Picking from crystals of three elements a crystal with the right bulk modulus

Here is the search for a bulk modulus of 83.4 GPa, within 5.0 GPa, among 10 crystals of three elements. The bulk modulus was calculated for one candidate at a time, with PET-MAD-S 1.6 in UPET.

For each candidate, the mean nearest-neighbour distance is known from earlier work, and I've listed it below.

```
candidate         mean nearest-neighbour distance (Å)
MgHgS2 (P-4m2)                                 2.4835
Ag2SnBi (P-6m2)                                3.0019
VWN2 (P-6m2)                                   2.1197
InCuAg2 (Pmm2)                                 2.8300
SnPbB12 (P4/mmm)                               1.8805
TiWGe2 (P4mm)                                  2.6647
Ca2AuC (Cmcm)                                  2.6578
SiSn2Pb5 (P3m1)                                2.8228
TiVSi4 (C2/m)                                  2.4480
NaMgSb (P4/nmm)                                2.9808
```

I chose candidates with one trend in mind: in earlier results for crystals of three elements, those with a larger mean nearest-neighbour distance tend to have a lower bulk modulus.

NaMgSb was calculated first and gave a bulk modulus of 29.0 GPa. That is too low, so the next candidate had a smaller mean nearest-neighbour distance: TiWGe2, at 2.6647 Å. It gave 149.6 GPa. A linear estimate based on the last two runs points to a mean nearest-neighbour distance of about 2.8382 Å, so I took InCuAg2, whose mean nearest-neighbour distance of 2.8300 Å is the nearest remaining. It gave 91.8 GPa. I've come to the end of the search without finding a match. Going by the results so far and the rule we've been searching by, the crystal we want should have a mean nearest-neighbour distance between 2.8300 Å and 2.9808 Å, but none of the candidates I haven't yet tried falls in that range. Over three runs in all, the nearest I got was InCuAg2, at 91.8 GPa.